## Searching among films with (10-10) faces that contain oxygen for a crystal with a chosen work function

Among 13 films with (10-10) faces that contain oxygen, one with a work function of 3.742 eV within 0.100 eV is sought. The calculations use r2SCAN in the unnamed code, one candidate at a time.

Each candidate's mean nearest-neighbour distance, taken from earlier calculations, appears in the following table.

\begin{tabular}{lrrr}
\hline
candidate & crystal structure & film & mean nearest-neighbour distance (Å) \\
\hline
ZrO(10-10) & P-62m & 16.7 Å & 2.1829 \\
Ti3S2O(10-10) & – & 8 Å, O at the surface & 2.2914 \\
AlAgO2(10-10) & R-3m & 6.7 Å & 1.9001 \\
Mg2CdO3(10-10) & P-3m1 & 8.1 Å & 1.9915 \\
Ta2NbO6(10-10) & P-3m1 & 9.4 Å & 1.9845 \\
Ti6NO(10-10) & P-31c & 8.9 Å & 2.0409 \\
CoPdO2(10-10) & R-3m & 5.0 Å & 1.8573 \\
Mn2ZnO6(10-10) & P-31m & 12.4 Å & 1.7704 \\
NaCr2Ag3O4(10-10) & – & 10 Å, Na at the surface & 2.0350 \\
Cr2CuAg3O4(10-10) & – & 10 Å, Cu at the surface & 2.0127 \\
Y2CO(10-10) & R-3m & 5.0 Å & 2.2299 \\
CrAg2O2(10-10) & – & 10 Å, Ag at the surface & 2.0390 \\
GaCuO2(10-10) & R-3m & 6.0 Å & 1.8297 \\
\hline
\end{tabular}

For films with (10-10) faces that contain oxygen, earlier results indicate that work function mostly falls where mean nearest-neighbour distance is larger. The search uses this to pick candidates.

A first calculation on Ti3S2O(10-10) yields 2.483 eV. The value lies below the target. A candidate with a smaller mean nearest-neighbour distance is needed. ZrO(10-10), at 2.1829 Å, gives 3.691 eV. Being within the tolerance, this crystal concludes the search.